The task is to find the biaxial strain in the (0001) plane that brings the maximum zone-centre phonon frequency without LO shift of YB2 (P6/mmm) to 596.92 cm⁻¹ within 3.00 cm⁻¹. I use PBE in VASP 6.6.1 for each run. For the calculations, I am limited to -1, 0, +1 and +2 %.

At -1 % I obtain 629.50 cm⁻¹.

Starting from the extreme setting gave a value that is too high, so I move inward to 0 %. The result is 597.23 cm⁻¹.

With this I have met the target of 596.92 cm⁻¹ after two runs.